# Search over biaxial strain in the (001) plane for a wanted band gap of AlGa6SbAs6 (Cm)

Which biaxial strain in the (001) plane gives AlGa6SbAs6 (Cm) a band gap of 1.071 eV within 0.010 eV? Runs with HSE06@PBE in GPAW 26.7.0 answer this. Before these calculations, all structures were relaxed with PBEsol. The available settings are limited to -1.6, -0.8, 0, +0.8 and +1.6 %.

First run at 0 % gives 1.001 eV. The result is too low, but a single run does not give the direction. At +1.6 %: 0.837 eV. A straight line through the last two runs reaches the target at about -0.68 %. The nearest available setting, -0.8 %, gives 1.040 eV. Still short of the target after a step the right way. At -1.6 %, further on, the result is 1.068 eV. That matches 1.071 eV within tolerance, and the search stops here, after four runs.